We determine, through calculations with PBEsol in VASP 6.6.1, the biaxial strain in the (010) plane at which the density of Ga2In2SbP3 (Amm2) equals 4.706 g/cm³ within 0.010 g/cm³. Runs were possible at 0, +1, +2 and +3 % and at no other settings, which limits the question to these points.

The search opens with a run at 0 %, which gives 4.902 g/cm³. The value so far was too high. Because stretching a crystal usually lowers its density, the next run used +2 %, which gave 4.769 g/cm³. The straight line through the two latest points crosses the target at about +2.9 %, and the nearest available setting, +3 %, yields 4.701 g/cm³. That is close enough to the target of 4.706 g/cm³, and the search is complete after three runs.